The pressure is varied until the density of states near the Fermi level of NiPtRu2 (P2/m) comes to 1.46 states/eV per atom, within 0.01 states/eV per atom. The runs use rev-vdW-DF2 in Quantum ESPRESSO 7.5. The structures were relaxed with a different method, PBE, before these calculations. Only 0, 3, 6 and 12 GPa are possible as settings for the runs.

At 0 GPa, the first value is 1.54 states/eV per atom. An end setting was tried first, and the value it gave lies above the target. The remaining candidates are therefore all on one side. 6 GPa is next and yields 1.49 states/eV per atom. A straight line through the last two runs reaches the target at about 9.6 GPa. The nearest available setting is 12 GPa, which gives 1.45 states/eV per atom. This is within the tolerance. The search is complete.